## Working out the share of Ge replaced by Sb needed for a given lattice parameter c in Si4Ge4PbC (Imm2)

What we set out to find was the share of Ge replaced by Sb that brought the lattice parameter c of Si4Ge4PbC (Imm2) to 30.32 Å within 0.30 Å, using r2SCAN calculations in the unnamed plane-wave code. Only the settings 0, 5, 12.5 and 25 % are admissible for the calculations.

Our first try was at 0 %, which came out at 27.84 Å.

That first run, at the outermost setting, gave a value that was too low. Nothing lay past it, so we went the other way to 5 %, and the result was 28.99 Å.

Joining the last two results with a straight line pointed to about 10.8 % for the target. The run at 12.5 %, the nearest available setting, gave 30.20 Å.

That landed within the tolerance, which ended the search.